To find the biaxial strain in the (110) plane at which TaW3 (Pm-3n) attains an in-plane stress of -4.8 GPa, within 0.8 GPa, we performed a series of LDA calculations with SIESTA. Since runs are possible only at -2, -1, +1 and +2 %, the answer is restricted to these values.

The first calculation, at +1 %, gives 3.9 GPa. It is known that more stretching needs more tensile stress. As the current result was too high, this pointed to -1 % as the next setting, and the run there gave -4.3 GPa. With -4.3 GPa at -1 %, the target is met, and the search was completed in two runs.